### Target band gap: a search among crystals of space group Cm

Which of 10 crystals of space group Cm has a band gap of 0.58 eV, within 0.10 eV? The band gap is calculated for one candidate at a time, with r2SCAN in VASP.

Earlier calculations give the formation energy for every candidate. These values are listed here.

```
candidate     formation energy (eV/atom)
YSc2In3N6                          -1.01
Ga6Sb5N                            -0.07
FeRuBi2O6                          -1.22
TaNbBi2                             0.41
Cu3Ag6Pd3Sn4                       -0.08
Si7GeC8                            -0.27
Al4As3P                            -0.65
GaIn4BAs3P3                        -0.26
Sc2TiGeO7                          -3.20
Si10GeC                             0.16
```

Guide for this search: among crystals of space group Cm, those with a higher formation energy mostly have a smaller band gap. This comes from earlier results.

Candidate 1 is Si7GeC8. The calculated band gap is 2.53 eV.

The value is too high, so the search moves to a higher formation energy. TaNbBi2 has 0.41 eV/atom, and its result is 0.00 eV.

The two latest results on a straight line point to a formation energy near 0.25 eV/atom. Of the remaining crystals, Si10GeC is closest, with 0.16 eV/atom. It gives 0.00 eV.

That is too low. Next comes a crystal with a lower formation energy: GaIn4BAs3P3, at -0.26 eV/atom. It gives 0.56 eV.

This is the crystal the search was for. The search ends.